# Matching a target density within crystals of two elements

This section identifies a crystal among 9 crystals of two elements whose density equals 14.480 g/cm³ within 0.300 g/cm³. Each candidate is calculated in turn with r2SCAN in the unnamed code. All candidates come with a known mean atomic mass, given in the following table.

| candidate | mean atomic mass (u) |
|---|---|
| MgO (rock salt) | 20.15 |
| Li2Al (Cmcm) | 13.62 |
| Ru3Mo (Cu3Au type) | 99.79 |
| In2Au (CdI2 type) | 142.20 |
| Al2Cu (I4/mcm) | 39.17 |
| La3In (Cu3Au type) | 132.89 |
| GeC (Iba2) | 42.32 |
| Ga4Ag (Ccce) | 77.35 |
| ScIr2 (cubic Laves) | 143.13 |

Earlier results for crystals of two elements show that those with a higher mean atomic mass mostly have a higher density, and this guides the choice of candidates. The search begins with Al2Cu, which yields 4.519 g/cm³. The value falls short of the target. We therefore choose ScIr2, whose mean atomic mass is higher at 143.13 u, and obtain 14.314 g/cm³. This crystal fulfils the criterion, which concludes the search.